## Finding the biaxial strain in the (001) plane at which SiGe3Sn2N8 (Cm) reaches a target band gap

The aim is to find the biaxial strain in the (001) plane at which SiGe3Sn2N8 (Cm) has a band gap of 0.992 eV, within 0.007 eV. Each run is a PBEsol calculation in VASP. Only the settings 0, +0.5, +1 and +1.5 % are available for runs.

Run 1, at 0 %: 1.142 eV. Because the first run sat at the edge of the range and its value was too high, the search can only move in one direction. +1 % is next and yields 1.051 eV. From the last two runs, a linear estimate gives roughly +1.65 %. The closest setting that can be used is +1.5 %. It yields 0.994 eV. This matches the target within tolerance. Three runs in total.